## Search among copper interstitials in crystals that contain sulfur for a target defect formation energy

This search looked among 8 copper interstitials in crystals that contain sulfur for one with a defect formation energy of 1.43 eV, within 0.03 eV, calculating one candidate after another with PET-MAD-S 1.6 in UPET 0.3.1. Earlier calculations had already given the maximum shift of a host atom of every candidate. These values are listed below.

```json
[
  {"candidate": "Zn2CdSeS2", "crystal structure": "I-4m2", "defect": "Cu interstitial, cell of 31 atoms", "max. shift of a host atom (Å)": 0.10},
  {"candidate": "MgZn2S3", "crystal structure": "I-4m2", "defect": "Cu interstitial, cell of 31 atoms", "max. shift of a host atom (Å)": 0.09},
  {"candidate": "Mg5TeS4", "crystal structure": "R-3m", "defect": "Cu interstitial, cell of 31 atoms", "max. shift of a host atom (Å)": 0.17},
  {"candidate": "Cd4SeS3", "crystal structure": "P3m1", "defect": "Cu interstitial, cell of 33 atoms", "max. shift of a host atom (Å)": 0.14},
  {"candidate": "In2S3", "crystal structure": "R-3c", "defect": "Cu interstitial, cell of 31 atoms", "max. shift of a host atom (Å)": 0.29},
  {"candidate": "InBiS3", "crystal structure": "P2_1/m", "defect": "Cu interstitial, cell of 31 atoms", "max. shift of a host atom (Å)": 0.38},
  {"candidate": "CuAsS", "crystal structure": "Pnma", "defect": "Cu interstitial, cell of 25 atoms", "max. shift of a host atom (Å)": 0.11},
  {"candidate": "YTlS2", "crystal structure": "R-3m", "defect": "Cu interstitial, cell of 29 atoms", "max. shift of a host atom (Å)": 0.64}
]
```

For copper interstitials in crystals that contain sulfur, a larger maximum shift of a host atom had mostly gone with a lower defect formation energy in earlier results, and this was used to decide which candidate to try.

The search began with the Cu interstitial in Zn2CdSeS2, which gave 1.51 eV. The value was above the target. A larger maximum shift of a host atom was needed, and the Cu interstitial in Cd4SeS3, at 0.14 Å, gave 1.11 eV. From the last two results, a linear estimate placed the target near a maximum shift of a host atom of 0.11 Å. The candidate closest to this, the Cu interstitial in CuAsS with 0.11 Å, gave 1.42 eV. This crystal met the target within the tolerance, so the search ended here.